Which of 10 crystals that contain gallium has a band gap of 0.8 eV, within 0.2 eV? To answer this, the band gap is computed for each candidate in turn, with HSE06@PBE in GPAW. The structures used here had been relaxed previously with a separate method, PBE.

The candidates and their known mean atomic mass are listed below.

| candidate | structure | mean atomic mass (u) |
|---|---|---|
| LiGaO2 | P3m1 | 27.17 |
| Ga4AsP3 | Amm2 | 55.84 |
| AlGa3P4 | Cm | 45.01 |
| AlGaIn2N4 | Aem2 | 47.80 |
| AlGaIn2As4 | Fmm2 | 78.25 |
| GaAlP2 | Pmc2_1 | 39.66 |
| Li4GaIn3Se8 | R3m | 67.11 |
| AlGa2In3N6 | P3m1 | 49.58 |
| AlGa3O6 | R-3 | 33.21 |
| YAl2GaO6 | R3 | 30.86 |

Among crystals that contain gallium, earlier calculations indicate that those with a higher mean atomic mass generally have a smaller band gap, and the selection was made on this basis. The first calculation, for AlGa3O6, yields a band gap of 4.7 eV. This result is too high, so a crystal with a higher mean atomic mass is taken next: Li4GaIn3Se8, with 67.11 u. It gives 0.9 eV. Li4GaIn3Se8 yields 0.9 eV, which satisfies the target of 0.8 eV, and the search ends after two runs.